Here the question is which of 16 crystals of four elements gives a mean nearest-neighbour distance of 2.2250 Å. A deviation of 0.0300 Å is allowed. The mean nearest-neighbour distance is calculated candidate by candidate, using PW91 in VASP 6.6.1.

The table below shows the known mean atomic mass of each candidate.

```
candidate	mean atomic mass (u)
Zn2SiSnN4 (Pc)	41.70
BaGeCO (P3m1)	59.49
Cs2Ga2SO3 (R-3m)	60.67
TaWSi3Ge (Amm2)	86.95
Ba2LaRuO6 (R-3)	61.06
AlGa2As2P (P3m1)	57.87
TaIr6SiGe (P-6)	159.44
LaYV2O8 (I-4m2)	38.14
Ga2InAsP2 (P3m1)	65.19
Ba2ZrTiO6 (P4/mmm)	50.97
YAlGa2N4 (Pm)	38.92
TiCd2SiO6 (Fm-3m)	39.68
Sr2TiNbO6 (P4/mmm)	41.20
ZrHfMo4N6 (P-3m1)	61.46
ZrHfSiO6 (P3m1)	43.75
CoNiPtSi6 (Imm2)	53.47
```

Earlier results for crystals of four elements show a trend. Those with a higher mean atomic mass mostly have a larger mean nearest-neighbour distance. This guides the choice.

The search begins with ZrHfSiO6. The mean nearest-neighbour distance is 2.0013 Å. This lies below the target. A higher mean atomic mass should help. Ga2InAsP2 is taken next, with a mean atomic mass of 65.19 u. The result is 2.4455 Å. A straight line through the last two results puts the target at a mean atomic mass of about 54.55 u. Among the crystals left, CoNiPtSi6 comes nearest, at 53.47 u. It gives 2.3515 Å. Too high. The next candidate needs a lower mean atomic mass. That is Ba2ZrTiO6, at 50.97 u. Its result is 2.1976 Å. That is close enough to 2.2250 Å. So this crystal is the answer. It took four runs.